Ni2SbAs (P-6m2): finding the thickness of a film with (11-20) faces that gives the wanted mean nearest-neighbour distance

For Ni2SbAs (P-6m2), which thickness of a film with (11-20) faces gives a mean nearest-neighbour distance of 2.4255 Å? A result within 0.0030 Å counts. We find out with MACE-MPA-0 in MACE. The calculations can be done at 3.8, 5.6, 7.5 and 9.4 Å. No other settings are available.

The first try is at 5.6 Å, and it gives 2.4047 Å. The result is too low. To see which way to go, we need a second run. At 7.5 Å we get 2.4262 Å. Good, that is within the tolerance. No more runs are needed.